### Which of the films that contain zinc has the wanted ionisation energy?

The task is to pick from 12 films that contain zinc the one whose ionisation energy comes within 0.060 eV of 5.150 eV. Calculations with HSE06 in the unnamed code are run for one candidate at a time.

The band gap of every candidate is already known from earlier calculations, and the values are collected in the following table.

| candidate | crystal structure | film | band gap (eV) |
|---|---|---|---|
| Zn4CdTe4Se(100) | Imm2 | 8.6 Å | 2.556 |
| Zn4CdTeSe4(010) | Imm2 | 6.2 Å | 1.920 |
| Mg2ZnCdSe4(100) | I-42m | 5.9 Å | 1.713 |
| Mg2Zn2HgSe5(100) | I-4m2 | 6.2 Å | 2.266 |
| Mg2ZnSe2S(100) | Cmc2_1 | 18.5 Å | 3.580 |
| MgZnTe2(110) | I-42d | 15.5 Å | 2.887 |
| Zn2Cd2SeS3(11-20) | R3m | 6.0 Å | 2.848 |
| Sr2ZnBiP(010) | P2_1/m | 4.5 Å | 1.604 |
| MgZn2Hg2Te5(100) | I-4m2 | 8.9 Å | 1.732 |
| ZnHgSe2(100) | Pna2_1 | 14.3 Å | 1.517 |
| Zn2GeSnAs4(100) | I-4 | 5.7 Å | 0.469 |
| ZnCN2(110) | I-42d | 12.4 Å | 4.497 |

Among films that contain zinc, earlier results show that a larger band gap mostly goes with a higher ionisation energy. This trend helps us decide which candidate to try next.

We start with Mg2ZnCdSe4(100), for which the calculation gives 6.594 eV.

The value lies above the target, so the next candidate should have a smaller band gap. We take Zn2GeSnAs4(100), with 0.469 eV, and obtain 5.160 eV.

With this result the search ends, since the crystal matches the target of 5.150 eV.